The question in this section is which of 12 crystals of space group I4/mcm has an effective electron mass of 0.33 mₑ, to within 0.02 mₑ. The effective electron mass was calculated one candidate at a time with PBEsol in SIESTA.

The minimum direct gap of each candidate is already known from earlier calculations and is listed in the table below.

\begin{tabular}{lr}
\hline
candidate & minimum direct gap (eV) \\
\hline
RbInTe2 & 1.2 \\
SrZrO3 & 3.7 \\
PbZrO3 & 2.2 \\
ScAlO3 & 2.7 \\
SrTiO3 & 1.9 \\
KInTe2 & 1.0 \\
Ba4NaSb3O & 0.9 \\
BaZrO3 & 3.1 \\
NaGaS2 & 2.5 \\
NaGaSe2 & 1.6 \\
YAlO3 & 3.6 \\
MgZrO3 & 2.0 \\
\hline
\end{tabular}

Among crystals of space group I4/mcm, previous results show that the effective electron mass is mostly larger where the minimum direct gap is larger, so the choice was guided by the minimum direct gap.

1. First, RbInTe2 was calculated, and the result is 0.27 mₑ.
2. Since the result is too low, I moved to NaGaSe2, whose minimum direct gap is larger at 1.6 eV, and this gives 0.32 mₑ.

Since this is within the tolerance, the search ended here with the crystal that was being looked for, having needed two runs.